Which strain along [11-20] under uniaxial stress yields the wanted uniaxial stress in AlInCdO4 (R3m)

The goal is the strain along [11-20] under uniaxial stress at which AlInCdO4 (R3m) has a uniaxial stress of −3.05 GPa, to within 0.30 GPa. Each run uses PBEsol in VASP. Calculations can be done for -2, -1, +1 and +2 % and for no other setting.

We start at +1 % and get 1.29 GPa. The result is too high, and more stretching needs more tensile stress. So −1 % is the next setting. It yields −1.40 GPa. The linear estimate from the last two runs is about −2.2 %. We take −2 %, the nearest available, and obtain −2.86 GPa. Close enough to the target of −3.05 GPa. The search ends after three runs.